One at a time, 11 crystals that contain oxygen are examined with LDA in GPAW to find a crystal whose minimum direct gap comes to 6.743 eV, within 0.200 eV. Relaxation of the crystal structures preceded these calculations and was carried out with HSE06. The table below gives the known mean atomic mass of every candidate.

```
candidate         mean atomic mass (u)
Ba4BiPO (I4mm)                     115
GaSiO3 (P-31m)                      29
LiNbO3 (R3c)                        30
SiO2 (I-42d)                        20
Al3Si5N9O (Pbcm)                    20
Li8SnPbO8 (Amm2)                    28
K2CO3 (P6_3/mcm)                    23
SiO2 (I4_1/amd)                     20
WO3 (P6/mmm)                        58
MgScNO (P4/mmm)                     25
AlWO4 (C2/m)                        46
```

Earlier results for crystals that contain oxygen show that those with a higher mean atomic mass mostly have a smaller minimum direct gap, and this guides the choice among the candidates.

The first calculation, for K2CO3, yields 3.888 eV. With the value below the target, SiO2 (I-42d) is chosen for its lower mean atomic mass of 20 u. Its result is 6.689 eV. The result identifies this crystal as the one sought, which concludes the search.